## Screening of crystals that contain iron for formation energy

Which of 12 crystals that contain iron has a formation energy of -0.43 eV/atom, within 0.08 eV/atom? The formation energy is calculated for one candidate at a time with PBEsol in Quantum ESPRESSO. Each candidate's mean atomic mass, known in advance, is given below.

```
candidate,mean atomic mass (u)
Cr2FeO4 (spinel),31.98
Mn4FeCuO8 (F-43m),33.37
La4Mn3FeSi4 (Pmm2),74.05
Fe2Sb2P3Cl3 (Pmm2),55.45
Ta2FeCuO7 (C2),53.93
Fe2TeSe (Pmmn),79.57
MnGaFe (P6_3/mmc),60.17
FeNiSbBr (P3m1),79.05
BaHfFe2O6 (P4/mmm),52.35
Fe4Co3Pt (P4/mmm),74.41
Ti2MnFe9N3 (P-3m1),46.35
FeCo2Ni4Cu (Pmm2),59.00
```

Earlier results for crystals that contain iron show that those with a higher mean atomic mass mostly have a higher formation energy, which guides the choice of candidates.

Calculation begins with Ta2FeCuO7, whose formation energy is -2.07 eV/atom.

Too low, so the search turns to a higher mean atomic mass, choosing Fe2TeSe (79.57 u), which gives -0.02 eV/atom.

From the last two results, a linear estimate gives a mean atomic mass of about 74.44 u. The closest candidate left is Fe4Co3Pt (74.41 u), which gives -0.06 eV/atom.

To lower the result, La4Mn3FeSi4, with a lower mean atomic mass of 74.05 u, is calculated next: -0.54 eV/atom.

No untried candidate has a mean atomic mass between 74.05 u and 74.41 u, the interval in which the sought crystal is expected to lie according to the results so far and the rule guiding the search. The search therefore closed with La4Mn3FeSi4 as the closest case, at -0.54 eV/atom.